### Finding the biaxial strain in the (110) plane that gives MgGa2GeN4 (I-4) the wanted minimum direct gap

For MgGa2GeN4 (I-4), the minimum direct gap should come to 3.46 eV, within 0.02 eV, and the task is to find the biaxial strain in the (110) plane that does this. Calculations are made with GLLB-SC in GPAW 26.7.0. These calculations start from structures relaxed earlier with PBEsol. For reference, the settings that can be run are -1.5, 0, +1.5 and +3 %. Values in between cannot be computed directly.

At +1.5 % the result is 3.10 eV. This is below the target. To see how the value responds, I run at −1.5 % as well and get 3.51 eV. With the target between the runs at −1.5 % and +1.5 %, the next one is at 0 %, giving 3.45 eV. That is close enough to the target of 3.46 eV, and the search stops after three runs.